## Determination of the thickness of a film with (100) faces that sets the electron affinity of YSc2InN4 (I4/mmm)

The task is to find the thickness of a film with (100) faces at which the electron affinity of YSc2InN4 (I4/mmm) reaches 2.280 eV, within 0.002 eV. This is determined by calculations with RPBE in SIESTA. The input structures were relaxed with PBEsol prior to this work. Runs are limited to 4.6, 7, 9.3 and 11.6 Å.

The first run, at 11.6 Å, gives 2.381 eV. Run 1 was made at an extreme setting. Its result exceeds the target, which leaves the settings on one side as the only candidates. 9.3 Å follows and yields 2.281 eV. The result is within the tolerance, so no further runs are needed. Total: two runs.